The aim here is to identify, among 11 crystals of space group I-4 that contain selenium, a crystal whose shear modulus equals 23.8 GPa within 2.0 GPa. Candidates are calculated one after another with PBEsol in GPAW 26.7.0.

The formation energy of each candidate is known from earlier calculations and is listed below.

```
candidate   formation energy (eV/atom)
Ga4Si2SeS                        -0.23
Ga2CuAgSe4                       -0.43
NaGa2AgSe4                       -0.60
In4SeC2S                          0.17
Ga4SeC2S                         -0.09
NaAl2AgSe4                       -0.77
Al4SeC2S                         -0.48
Al2CuAuSe4                       -0.52
Cd4TeSeS2                        -0.54
ZrSnSe4                          -0.58
LiZnPSe4                         -0.48
```

Among crystals of space group I-4 that contain selenium, a higher formation energy has in earlier results mostly gone together with a higher shear modulus. The search draws on this tendency.

The first candidate is NaAl2AgSe4, for which the shear modulus comes out as 12.1 GPa. Being too low, this value points to a crystal with a higher formation energy. NaGa2AgSe4, with -0.60 eV/atom, is calculated next and gives 11.3 GPa. The outcome for NaGa2AgSe4 runs against the guiding tendency and takes the value further from the target. The formation energy is therefore an imperfect guide, and the search goes on. To raise the result, the search moves to a higher formation energy, selecting Ga2CuAgSe4 (-0.43 eV/atom). The value obtained is 23.6 GPa. Accordingly, this is the crystal that was looked for, and no further candidates need be examined.